At which share of Cs replaced by Rb does the lattice parameter c of CsBaI3 (Pnma) come to 20.0300 Å, within 0.0300 Å? Calculations with PET-MAD-S 1.6, performed in UPET, are used to answer this. Calculations are available only at the following settings: 25, 50, 75 and 100 %.

At 25 %, the initial run gives 20.2448 Å. The first run used the setting at one end of the available range, and its result was too high. Only settings on one side therefore remain, and the next run uses 75 %. It gives 19.8355 Å.

A linear estimate from the last two runs places the target near 51 %. The run is therefore made at 50 %, the closest available setting, and gives 20.0136 Å. This is within the tolerance of the target, and the search ends.